## Identifying a crystal with a given Young's modulus among crystals of space group Imm2

The task is to find, among 14 crystals of space group Imm2, a crystal whose Young's modulus is 556 GPa, within 20 GPa. Each candidate is calculated in turn with PBE as implemented in CP2K.

Earlier calculations provide the formation energy for every candidate. These values are collected below.

| candidate | formation energy (eV/atom) |
|---|---|
| SiGe9 | 0.01 |
| TiMoN2 | -1.09 |
| Al3Sb2As | -0.26 |
| Ta2AsP | -0.75 |
| TaNbP2 | -1.01 |
| Si2Ge3Sn | 0.06 |
| Ge9Pb | 0.07 |
| Al3AsP2 | -0.60 |
| B3PN2 | -0.52 |
| Cd2HgSeS2 | -0.52 |
| GaIn2AsP2 | -0.30 |
| Ge3Sn3Pb4 | 0.17 |
| AlGaInP3 | -0.43 |
| Ga2InSbP2 | -0.26 |

Earlier results for crystals of space group Imm2 show that those with a higher formation energy mostly have a lower Young's modulus. This tendency guides the choice among the candidates. We start with TaNbP2, which gives 293 GPa. With the result below the target, we continue with TiMoN2, whose formation energy is lower at -1.09 eV/atom. It gives 555 GPa. This crystal matches the target of 556 GPa within the tolerance and is the one that was looked for.